# Setting the density of MgAl2GeC (P3m1) by varying the strain along [0001] under uniaxial stress

At which strain along [0001] under uniaxial stress does the density of MgAl2GeC (P3m1) come to 3.523 g/cm³, within 0.005 g/cm³? This is determined with r2SCAN in GPAW. Calculations are available for -2.4, -1.2, 0, +1.2 and +2.4 % only.

A first run at 0 % gives 3.500 g/cm³. It is known that stretching a crystal usually lowers its density. As the current value is too low, −1.2 % is run next and gives 3.526 g/cm³.

The target is thus met within the tolerance after two runs. For exactly 3.523 g/cm³, interpolation between the runs suggests a setting of about −1.06 %.